Goal: a band gap of 0.795 eV, within 0.100 eV, among 11 crystals that contain oxygen. Candidates are run singly with revPBE in GPAW.

Earlier calculations provide the following formation energies for the candidates.

| candidate | structure | formation energy (eV/atom) |
|---|---|---|
| Ba2LaPO6 | Fm-3m | -2.4748 |
| CaHfAl2O6 | P4/mmm | -2.6609 |
| PbTiO3 | P4mm | -2.1633 |
| LaYAl2O6 | R32 | -3.0616 |
| AlGaO3 | R32 | -2.1956 |
| ZrO2 | rutile | -3.2534 |
| TiGeO4 | P-4m2 | -1.9605 |
| GeO2 | P6_222 | -1.3917 |
| NaAgO | P4/mmm | -0.6478 |
| YAl2GaO6 | R3 | -2.5667 |
| GaInO3 | R3c | -1.4978 |

For crystals that contain oxygen, earlier results link a higher formation energy to a smaller band gap in most cases. This trend guides which candidate comes next. YAl2GaO6 is calculated first and gives 3.899 eV. The value is too high. NaAgO, whose formation energy is higher at -0.6478 eV/atom, gives 0.000 eV. The value is too low. GeO2, whose formation energy is lower at -1.3917 eV/atom, gives 2.761 eV. Search closed without a match after three runs. The results so far and the search rule indicate that the wanted crystal should have a formation energy between -1.3917 eV/atom and -0.6478 eV/atom. None of the untried candidates falls in that interval. Closest result: NaAgO, at 0.000 eV.